Among 13 films that contain carbon, I search for an electron affinity of 4.22 eV within 0.09 eV, using PBEsol in Quantum ESPRESSO for one candidate after another. The band gap of each candidate is known from earlier calculations and is listed below.

| candidate | crystal structure | film | band gap (eV) |
|---|---|---|---|
| Zr4As4C(100) | I4/mmm | 4.6 Å | 0.570 |
| GeSiC2(11-20) | R3m | 9.5 Å, H-capped | 2.040 |
| GeSnPbC(11-20) | P3m1 | 8.1 Å | 0.385 |
| SiC(10-10) | P6_3mc | 8.0 Å, H-capped | 2.639 |
| ScAlTeC(11-20) | R3m | 15.2 Å | 0.466 |
| GeC(10-10) | wurtzite | 14.0 Å, H-capped | 2.432 |
| LiHC2O2(010) | P-1 | 9.4 Å | 2.951 |
| Sc2CO(11-20) | P-6m2 | 3.8 Å | 0.255 |
| Li4PC2N3(110) | Amm2 | 4.0 Å | 3.361 |
| Si3Ge3SnC(010) | Cm | 7.7 Å | 0.000 |
| Ge3C(11-20) | R3m | 3.6 Å | 0.488 |
| KCSN(010) | Pbcm | 13.1 Å | 4.057 |
| SiCO4(110) | C222_1 | 4.4 Å | 6.309 |

I chose candidates with this in mind: among films that contain carbon, earlier results show that the electron affinity is mostly smaller where the band gap is larger.

Starting with GeC(10-10), I obtain an electron affinity of 1.91 eV. That is too low, so I take a crystal with a smaller band gap next: Si3Ge3SnC(010), with 0.000 eV. It gives 4.73 eV. A linear estimate gives a band gap of about 0.440 eV. The nearest remaining candidate is ScAlTeC(11-20) with 0.466 eV, and its result is 4.12 eV. The last two results, joined by a straight line, suggest a band gap of about 0.390 eV. I take GeSnPbC(11-20) (0.385 eV) as the nearest candidate left and get 4.14 eV. It matches the target of 4.22 eV, so the search ends with this crystal.